Search over pressure for a target volume per atom of VCuBr2F (P2/m)

At which pressure does the volume per atom of VCuBr2F (P2/m) reach 17.9 Å³, within 0.1 Å³? This is determined by calculations with PBEsol in GPAW. Only the settings 0, 2.5, 5 and 10 GPa are available for calculation.

Starting at 0 GPa, a value of 19.6 Å³ is found. Because pressure lowers the volume per atom, and the value obtained so far is too high, the search was moved to 5 GPa. This run gave 17.9 Å³. This is within the tolerance, and the search ends.